For MgGeN2 (P3m1), we look for the share of Ge replaced by Si at which the volume per atom equals 10.911 Å³ within a tolerance of 0.050 Å³. The answer is found by running PET-OMAD-S calculations in UPET at several settings. Calculations in this data set can be run only at 0, 33.3, 66.7 and 100 %, and no intermediate settings are available.

The search begins at 33.3 %, where the result is 11.604 Å³.

The result is too high, but one run cannot show which way the setting should change, so the next calculation is done at 0 %. It gives 11.984 Å³.

A linear estimate from the last two runs places the target near 94 %, so the next run is made at the nearest available setting, 100 %. It yields 10.889 Å³.

With this the search was complete, since the result is within the tolerance.